### Finding a crystal with a set work function among films that contain aluminium

Which of 12 films that contain aluminium has a work function of 4.408 eV, within 0.040 eV? Candidates are calculated one at a time, using PBE in CP2K 2026.2. Known values of the mean nearest-neighbour distance, from earlier calculations, are as follows:

```
candidate         crystal structure                    film  mean nearest-neighbour distance (Å)
TiAlCoRh(110)                  P4mm                   4.2 Å                               2.4485
Al4Ni(110)                     I4/m                   4.3 Å                               2.5480
Zr2Al3Ir3(111)                    –  9 Å, Al at the surface                               2.7170
AlNiPdBi(100)                Pmn2_1                   6.3 Å                               2.5198
AlNi2Pt(110)                      –  8 Å, Pt at the surface                               2.4992
Al2WMoSi2(100)                    –  8 Å, Al at the surface                               2.6050
AlB2P3(10-10)                     –  8 Å, Al at the surface                               2.0241
Al4Cd(10-11)                   R-3m                  10.0 Å                               2.7773
AlRu(110)                 CsCl type                  12.6 Å                               2.5945
AlCo(110)                         –  8 Å, Al at the surface                               2.4246
AlIr(11-20)                    R-3m                   8.4 Å                               2.5743
MgSc6Zn2Al3(110)                  –  7 Å, Zn at the surface                               2.9232
```

For films that contain aluminium, mean nearest-neighbour distance and work function tend to move in opposite directions. Earlier results show a larger mean nearest-neighbour distance mostly paired with a smaller work function. This steers the choice.

1. First up: Al4Cd(10-11), with a calculated work function of 3.961 eV.
2. This undershoots. The search turns to Al4Ni(110), whose mean nearest-neighbour distance is smaller at 2.5480 Å. The result is 4.388 eV.

This is the crystal sought. The search ends.